## Screening films that contain titanium for a particular work function

The task is to find, among 11 films that contain titanium, one whose work function equals 4.46 eV to within 0.07 eV. Candidates are calculated one after another with PBE, using VASP 6.6.1.

Each candidate's mean nearest-neighbour distance is known from earlier work of this kind and is shown in the following table.

| candidate | crystal structure | film | mean nearest-neighbour distance (Å) |
|---|---|---|---|
| ScTiRu2(110) | – | 9 Å, Ti at the surface | 2.611 |
| TiTaCoRu(110) | P4mm | 6.5 Å | 2.584 |
| TiAl3Ni2(10-10) | P-3m1 | 9.7 Å | 2.469 |
| TiW(010) | Cmmm | 13.7 Å | 2.713 |
| Ti2CN(10-10) | R-3m | 4.4 Å | 1.968 |
| TiNb2CN2(10-10) | P-3m1 | 5.4 Å | 1.992 |
| ZrTi2N3(001) | Immm | 18.6 Å | 2.122 |
| ZrTi4N5(001) | I4/m | 6.5 Å | 2.068 |
| ZrHfTiN3(010) | Imm2 | 9.0 Å | 2.145 |
| TiAlAgRu(110) | F-43m | 8.9 Å | 2.558 |
| TiNbRe2(010) | – | 9 Å, Nb at the surface | 2.648 |

Earlier results for films that contain titanium show that those with a larger mean nearest-neighbour distance mostly also have a larger work function, and this guides the choice among the candidates. The search starts with ZrHfTiN3(010), which gives 2.33 eV. The result falls short of the target, and the search turns to a larger mean nearest-neighbour distance. The choice is TiW(010), at 2.713 Å, which yields 4.57 eV. A linear estimate from the last two results gives a mean nearest-neighbour distance of about 2.685 Å. TiNbRe2(010) is nearest among those left. Its mean nearest-neighbour distance is 2.648 Å, and it gives 4.78 eV. The result for TiNbRe2(010) moved away from the target, against the rule of thumb, so the mean nearest-neighbour distance is evidently not all that counts. The search continues. With the value above the target, TiAlAgRu(110) is chosen for its smaller mean nearest-neighbour distance of 2.558 Å. Its result is 4.43 eV. This is the crystal the search was meant to find, and it took four runs to reach it.